# Screening crystals that contain carbon for a target longitudinal speed of sound

Using UPET with PET-OMAD-S, I determine which of 15 crystals that contain carbon has a longitudinal speed of sound of 7.94 km/s, to within 0.20 km/s, by calculating one candidate after another. The table below lists the volume per atom of each candidate, taken from earlier calculations.

| candidate | structure | volume per atom (Å³) |
|---|---|---|
| Ti3VCN | Imm2 | 12.15 |
| ZrSiGeC | P3m1 | 18.13 |
| ZrTiC2 | P-6m2 | 11.26 |
| TiTa5C6 | P-3m1 | 10.78 |
| GeSn2C | P3m1 | 21.60 |
| HfV3C4 | Pm-3m | 9.70 |
| NbWC | P3m1 | 13.00 |
| VSi3C4 | P3m1 | 10.58 |
| Si7GeC8 | R3m | 10.54 |
| Ta3SiC2 | P6_3/mmc | 12.63 |
| TiTaNbC3 | I4mm | 10.65 |
| Ti2VC3 | I4/mmm | 9.49 |
| HfTa6C7 | Immm | 11.09 |
| Ca4CCl4 | I4/mmm | 21.06 |
| Ti2NbCN2 | Amm2 | 9.93 |

I guide the choice by a trend seen in earlier results for crystals that contain carbon: those with a larger volume per atom mostly have a lower longitudinal speed of sound.

For the first candidate, VSi3C4, the result is 10.21 km/s. With the result above the target, I go to a larger volume per atom and calculate Ta3SiC2 (12.63 Å³). It gives 5.41 km/s. A straight line through the last two results puts the target at a volume per atom of about 11.55 Å³. Among the remaining candidates, ZrTiC2 comes nearest (11.26 Å³). It gives 8.39 km/s. The last value is too high. I continue with Ti3VCN, whose volume per atom of 12.15 Å³ is larger, and get 7.81 km/s. That matches the target of 7.94 km/s within the tolerance, and I stop after four runs.